Finding the pressure that gives TaNb4VN6 (P4/mmm) its wanted mean nearest-neighbour distance

For TaNb4VN6 (P4/mmm), we search for the pressure that brings the mean nearest-neighbour distance to 2.1060 Å, within 0.0010 Å. Each run uses PBEsol in VASP. The available runs use 0, 2.5, 5 and 10 GPa, and nothing lies in between.

We start at 2.5 GPa and obtain 2.1202 Å.

At this point the value is too high. The next run uses 10 GPa, because pressure usually brings the atoms closer together, and it gives 2.1063 Å.

This meets the target of 2.1060 Å within the tolerance, after two runs in total.